# Finding a target formation energy among crystals that contain lanthanum

Which of 12 crystals that contain lanthanum has a formation energy of -2.2367 eV/atom, within 0.0900 eV/atom? We calculate the formation energy with PBE in VASP, one candidate at a time. We already know the mean nearest-neighbour distance of every candidate from earlier calculations. Here they are.

| candidate | structure | mean nearest-neighbour distance (Å) |
|---|---|---|
| Cs2NaLaCl6 | Fm-3m | 3.011 |
| La4PN3 | Pm-3m | 2.767 |
| LaLuAl2O6 | P4/mmm | 2.012 |
| La2TiRuO6 | P4/mmm | 2.117 |
| LaInS3 | P3m1 | 2.726 |
| LaYAl2O6 | P4/mmm | 2.026 |
| LaTaFe4Si4 | C2/m | 2.366 |
| LaScAl2O6 | P3m1 | 2.104 |
| LaGaPd2Sb | Pma2 | 2.718 |
| LaYCu2O4 | C2/m | 1.958 |
| LaYCl6 | P-3 | 2.809 |
| La2SnPbSe6 | I4/m | 2.770 |

In crystals that contain lanthanum, mean nearest-neighbour distance and formation energy mostly rise together: a larger mean nearest-neighbour distance goes with a higher formation energy. Earlier results show this, and we use it here. The first candidate is LaYCl6. Its formation energy comes out at -2.3525 eV/atom. The result is below the target. Next: a crystal with a larger mean nearest-neighbour distance, namely Cs2NaLaCl6 (3.011 Å). Result: -2.1889 eV/atom. Result: Cs2NaLaCl6, with -2.1889 eV/atom. That meets the target. Runs used: two runs.